# Which biaxial strain in the (001) plane gives Si2GeO6 (C222) the wanted density

For Si2GeO6 (C222), we vary the biaxial strain in the (001) plane and calculate the density with CHGNet 0.3.0 in the chgnet package until it meets 2.743 g/cm³, within 0.004 g/cm³. The available runs cover -2.4, -1.2, 0, +1.2 and +2.4 % and no other settings.

At 0 %, the first calculation yields 2.784 g/cm³. The value so far is too high. Since stretching a crystal usually lowers its density, the search moves to +2.4 %, which gives 2.744 g/cm³. That is within the tolerance, which ends the search after two runs.